**Finding a target maximum zone-centre phonon frequency without LO shift among crystals of space group P3m1**

The aim was to find which of 10 crystals of space group P3m1 had a maximum zone-centre phonon frequency without LO shift of 1250 cm⁻¹, within 10 cm⁻¹. The maximum zone-centre phonon frequency without LO shift was calculated for one candidate at a time with LDA in VASP 6.6.1.

For each candidate, the mean nearest-neighbour distance from earlier calculations is given here.

```
candidate  mean nearest-neighbour distance (Å)
Zn2TeSe                                   2.47
CaZnSeS                                   2.45
Zn3Te2Se                                  2.51
Hg3Te2Se                                  2.71
Cd2SeS                                    2.53
MgZnO2                                    1.95
MgPbSe2                                   2.63
Cd3Te2Se                                  2.69
BaAlSiH                                   2.13
Si5Ge3                                    2.36
```

Earlier results for crystals of space group P3m1 showed that those with a larger mean nearest-neighbour distance mostly had a lower maximum zone-centre phonon frequency without LO shift. This guided the choice of candidates. The search began with Zn2TeSe, whose maximum zone-centre phonon frequency without LO shift came out as 221 cm⁻¹. To raise the value, a smaller mean nearest-neighbour distance was needed. BaAlSiH, with a mean nearest-neighbour distance of 2.13 Å, came next and gave 1243 cm⁻¹. This crystal satisfied the target within the tolerance, and no further candidates were checked.